So we have 11 carbon-doped crystals to pick from. Target maximum gap near the Fermi level: 3.4 eV, tolerance 0.1 eV. Calculations are LDA in VASP 6.6.1, one crystal at a time.

The table below shows the change in volume per atom for each candidate. We have these from earlier calculations.

```
candidate  crystal structure                     defect  change in volume (%)
AlIn3N4                 P3m1  C-doped, cell of 32 atoms                  0.36
MgGeN2                Pna2_1  C-doped, cell of 32 atoms                  1.03
Al3As2P                 Imm2  C-doped, cell of 30 atoms                 -3.63
Mg2SiGeN4                 Pc  C-doped, cell of 32 atoms                  1.17
ScGaN2                  R-3m  C-doped, cell of 28 atoms                  0.87
MgSiN2                Pna2_1  C-doped, cell of 32 atoms                  1.25
GaAlP2                  P3m1  C-doped, cell of 36 atoms                 -2.61
Si5GeN8                   Pm  C-doped, cell of 42 atoms                  0.97
GaAlN2                 P-4m2  C-doped, cell of 32 atoms                  0.93
ScAlInN3                P3m1  C-doped, cell of 24 atoms                  1.08
AlBAs2                   R3m  C-doped, cell of 28 atoms                 -4.96
```

For carbon-doped crystals, a larger change in volume per atom mostly goes with a larger maximum gap near the Fermi level. That is what earlier results show. So it guides our choice.

We start with C-doped ScGaN2. Its maximum gap near the Fermi level comes out at 1.1 eV. That's below the target. We go for a larger change in volume per atom: C-doped MgSiN2, with 1.25 %. Result: 3.4 eV. That matches 3.4 eV. This is the one. It took two runs.